We determine the biaxial strain in the (001) plane for which the minimum direct gap of Ga2HgSe4 (I-4) comes to 2.465 eV, within 0.004 eV, by a sequence of calculations with PBE0@PBE in GPAW. Before these calculations, the structures were relaxed with r2SCAN. At settings other than -2, -1, 0, +1 and +2 %, no runs could be done.

At 0 %, the first calculation yields 2.447 eV. Being too low, the result calls for a change of setting whose direction is not yet known. The run at -2 % gives 2.474 eV. A straight line through the last two runs reaches the target at about -1.3 %. The nearest available setting is -1 %, which gives 2.465 eV. The deviation from the target is now within the tolerance, and the search is concluded.